Calculations with r2SCAN in the unnamed code are used to find the strain along [100] under uniaxial stress for which CdSbS2Br (C2/m) attains an electronic permittivity of 7.408, to within 0.010. The settings considered here are restricted to -3, -1.5, 0, +1.5 and +3 %.

Starting at +1.5 %, the calculation gives 7.180. As the value lies below the target and one run alone does not indicate the trend, 0 % is tried next, giving 7.255. A linear estimate from the last two runs places the target near −3.1 %. The closest setting available is −3 %, and it yields 7.404. The target is thus reached within the tolerance, and the search was completed after three runs.